## Selection by density of states near the Fermi level among crystals of space group P-6m2 that contain iridium

The density of states near the Fermi level of 15 crystals of space group P-6m2 that contain iridium is calculated one candidate at a time, with PBEsol in GPAW, until one comes within 0.03 states/eV per atom of 1.25 states/eV per atom.

The candidates and their volumes per atom, taken from earlier calculations, are as follows.

```
candidate,volume per atom (Å³)
Ga6AgIr,17.192
Co2NiIr,11.717
NiIr5,13.583
Cu6RhIr,12.164
NiIrRu2,12.924
NiPd2IrGe2,13.887
Ga6CuIr,16.108
Al2Co3Ir3,12.662
Al2CuIr,13.844
Cu6PtIr3,12.921
Al3Cu3Ir2,14.390
IrRu5,13.435
CoIrRu2,12.864
Ir4SiGe,13.880
NbIr6W,14.425
```

Previous results for crystals of space group P-6m2 that contain iridium show volume per atom and density of states near the Fermi level varying in opposite directions in most cases, those with a larger volume per atom having a lower density of states near the Fermi level. This was used to direct the search.

For the first candidate, NiIrRu2, the density of states near the Fermi level comes out as 1.05 states/eV per atom.

To raise the result, a candidate with a smaller volume per atom is selected: Cu6RhIr (12.164 Å³), giving 0.90 states/eV per atom.

For Cu6RhIr, the value departs from the target against the expected trend. This shows that other factors besides the volume per atom play a part. The search continues. Since the result is too low, Co2NiIr is chosen next for its smaller volume per atom of 11.717 Å³. Its calculated value is 1.27 states/eV per atom.

This crystal is therefore the one sought.